**Which of the crystals that contain aluminium has the formation energy I need**

Goal: find which of 15 crystals that contain aluminium comes to a formation energy of −2.429 eV/atom, within 0.100 eV/atom. I ran r2SCAN in the unnamed plane-wave code, one candidate after another. This table gives the mean atomic mass of each candidate, known before the search.

| candidate | structure | mean atomic mass (u) |
|---|---|---|
| AlFeO3 | R32 | 26 |
| V3Al2WC2 | P3m1 | 52 |
| Al4NiRu3 | Im-3m | 59 |
| Al3Co2Ru | P4/mmm | 50 |
| Al5CuWMo | P4/mmm | 60 |
| Sc3Al3Ga3In2BN12 | P3 | 35 |
| AlGa2In2As5 | R3m | 77 |
| TiAlCu | half-Heusler | 46 |
| Al7Pb | R-3m | 50 |
| AlPSe2S2 | C2 | 47 |
| AlSbAsN | R3m | 59 |
| NbAl2SbO8 | Cm | 33 |
| Al7In | R-3m | 38 |
| Al2In3As5 | Imm2 | 77 |
| Zr3Al4C6 | R-3m | 35 |

For crystals that contain aluminium, earlier results point to a pattern: a higher mean atomic mass usually comes with a higher formation energy. That is what I went by here. For Zr3Al4C6, the first one I calculated, the formation energy is −0.641 eV/atom. Since the result is above the target, I picked AlFeO3, with a lower mean atomic mass of 26 u. Its result is −2.445 eV/atom. This is the crystal I was looking for, so the search ends here.